**Screening crystals of space group P4/nmm for a set maximum atomic spin moment**

Which of 11 crystals of space group P4/nmm has a maximum atomic spin moment of 1.61 μB, within 0.20 μB? We calculate the maximum atomic spin moment of one candidate at a time with PBE+U in VASP 6.6.1. From earlier calculations, the volume per atom of each candidate is known. The values are as follows.

```
candidate  volume per atom (Å³)
Ca2VO3F                    13.3
Na2MnSiO5                  12.0
GdPt3Ge                    18.9
CsKCo2F8                   16.2
Ba2VO3F                    16.3
RbYCrO4                    14.1
Sr2VO3F                    14.7
EuAu3Ge                    22.6
EuZn2GaGe                  20.3
Li2NiOF2                    8.8
NaScMn2O4                  13.3
```

In earlier results for crystals of space group P4/nmm, candidates whose volume per atom is larger mostly have a maximum atomic spin moment that is larger. This guides which one the search tries.

1. The search starts with Ba2VO3F. Its maximum atomic spin moment is 1.87 μB.
2. To bring the value down, we try CsKCo2F8, with a volume per atom of 16.2 Å³, which is smaller. It returns 3.23 μB.
3. The result for CsKCo2F8 moves away from the target, against the rule of thumb, so the volume per atom is not all that counts. The search continues. To bring the value down, we try NaScMn2O4, with a volume per atom of 13.3 Å³, which is smaller. It returns 4.50 μB.
4. NaScMn2O4 goes the wrong way, which shows that the volume per atom alone does not decide the outcome. We carry on. Since the value lies above the target, we choose Li2NiOF2 for its smaller volume per atom, 8.8 Å³. Its result is 1.75 μB.

The result meets the target of 1.61 μB, so this crystal is the answer.